Goal: find which of 11 crystals of space group Amm2 comes to a band gap of 4.1 eV, within 0.2 eV. I ran HSE06 in the unnamed code, one candidate after another. All structures come from an earlier relaxation with rVV10.

Known mean atomic mass of the candidates:

```
candidate  mean atomic mass (u)
B3SbP4                    34.76
AlB3N4                    14.43
ScNbSn2F6                 48.93
AlB3P4                    22.91
AlBN2                     16.45
GaInBN3                   39.56
B3SbN4                    26.28
AlGaBN3                   24.92
ScB2N3                    18.10
InB3N4                    25.41
ScB3P4                    25.16
```

I chose the next candidate using a trend from earlier results for crystals of space group Amm2: where the mean atomic mass is higher, the band gap is mostly smaller.

I began with B3SbN4 and got 0.0 eV. Since the result is below the target, I picked AlB3N4, with a lower mean atomic mass of 14.43 u. Its result is 4.0 eV. This is the crystal I was looking for, so the search ends here.